## The density of crystals of three elements: a targeted search

Among 15 crystals of three elements, a crystal is sought whose density equals 7.5 g/cm³ to within 0.1 g/cm³. Candidates are calculated one after the other with Stillinger-Weber in LAMMPS. The table below lists the candidates together with their mean atomic masses, which are already known.

```json
[
  {"candidate": "Hg3Se2S (Imm2)", "mean atomic mass (u)": 131.96},
  {"candidate": "Zn3CdSe4 (P-43m)", "mean atomic mass (u)": 78.05},
  {"candidate": "Cd3Te2Se (P31m)", "mean atomic mass (u)": 111.90},
  {"candidate": "CdHg2Te3 (C222)", "mean atomic mass (u)": 149.40},
  {"candidate": "ZnHg3Te4 (Cm)", "mean atomic mass (u)": 147.19},
  {"candidate": "ZnCd4S5 (Cm)", "mean atomic mass (u)": 67.53},
  {"candidate": "Zn3HgS4 (P-4m2)", "mean atomic mass (u)": 65.62},
  {"candidate": "Cd3HgTe4 (P-43m)", "mean atomic mass (u)": 131.03},
  {"candidate": "CdHg2Se3 (P3m1)", "mean atomic mass (u)": 125.08},
  {"candidate": "ZnHg2Te3 (I2_12_12_1)", "mean atomic mass (u)": 141.56},
  {"candidate": "Zn7HgSe8 (Pm)", "mean atomic mass (u)": 80.63},
  {"candidate": "ZnCd3Te4 (P-43m)", "mean atomic mass (u)": 114.13},
  {"candidate": "Zn3SeS2 (Imm2)", "mean atomic mass (u)": 56.54},
  {"candidate": "Zn3SeS2 (R3)", "mean atomic mass (u)": 56.54},
  {"candidate": "Zn3Te2Se (I-4m2)", "mean atomic mass (u)": 88.39}
]
```

Earlier results for crystals of three elements show that those with a higher mean atomic mass mostly have a higher density. This guides the choice of candidates. A first calculation for Hg3Se2S yields 8.1 g/cm³. This is too high, so a crystal with a lower mean atomic mass is taken next: ZnCd3Te4, whose mean atomic mass is 114.13 u. It gives 5.8 g/cm³. A straight line through the last two results puts the target at a mean atomic mass of about 127.31 u. Of those left, CdHg2Se3 comes nearest (125.08 u), and it gives 7.4 g/cm³. The result matches the target of 7.5 g/cm³, so this is the crystal that was looked for.